### Finding the pressure that gives ZrRu (CsCl type) a target Fermi velocity

We run GPAW 26.7.0 with PBE at several values of the pressure until the Fermi velocity of ZrRu (CsCl type) lies within 0.030 ×10⁵ m/s of 6.138 ×10⁵ m/s. Runs are possible only at 0, 3, 6 and 12 GPa, and the search therefore stays within this set.

The first run, at 6 GPa, gives 6.276 ×10⁵ m/s.

This is too high, and one run does not show which way to go, so we make a second run at 12 GPa. It gives 6.564 ×10⁵ m/s.

From a linear estimate through the last two points, the target lies at about 3.1 GPa. At the nearest setting, 3 GPa, we find 6.120 ×10⁵ m/s.

This lies within the tolerance, and the search ends after three runs.